For Si3SnO8 (Cmmm), the distance to the site's neighbours is to reach 1.858 Å, within 0.001 Å. The share of O replaced by N needed for this is found with LDA calculations in Quantum ESPRESSO 7.5. Runs are available only at 0, 3.12, 6.25 and 12.5 %.

Starting at 6.25 %, the value is 1.853 Å.

The result is too low, but one run cannot show which way to move. A second run at 0 % gives 1.836 Å.

The result is further from the target than before. The search turns to 12.5 %, on the other side. It gives 1.858 Å.

This is within the tolerance. The search ends here.

Every run described so far appears in the table below, in the order in which it was done.

```
share replaced (%)  mean distance to neighbours (Å)
6.25                                          1.853
0                                             1.836
12.5                                          1.858
```